In this exercise, the volume per atom of 11 crystals that contain tantalum is calculated candidate by candidate with AM05 in SIESTA 5.4.2, until one is found at 11.42 Å³ within 0.20 Å³.

Each candidate's mean atomic mass is known already, and the table below lists it.

| candidate | structure | mean atomic mass (u) |
|---|---|---|
| LaTaO4 | C2/m | 63.98 |
| TaAlCo2 | P4/mmm | 81.45 |
| TaNbC2 | P4/mmm | 74.47 |
| Ta5Mo3 | R32 | 149.07 |
| TaMo | CsCl type | 138.45 |
| TaBO4 | I4_1/amd | 42.63 |
| Ta2NbCN2 | P-6m2 | 82.47 |
| YTaO4 | P-4m2 | 55.64 |
| Ti2TaSi2 | P4/mbm | 66.57 |
| Ba3LaTa3O12 | R3m | 67.67 |
| TaW | P4/mmm | 182.39 |

Since earlier results for crystals that contain tantalum show that a higher mean atomic mass mostly accompanies a larger volume per atom, we let the mean atomic mass guide the choice.

1. The search starts at LaTaO4, whose calculated volume per atom is 16.57 Å³.
2. Since the value is too high, the next candidate should have a lower mean atomic mass. We choose TaBO4 (42.63 u), which gives 8.85 Å³.
3. From a linear estimate based on the last two results, the target should lie at a mean atomic mass of about 49.74 u. The nearest candidate left is YTaO4 (55.64 u), which gives 11.30 Å³.

The value is within the tolerance of the target, and this crystal is the one sought.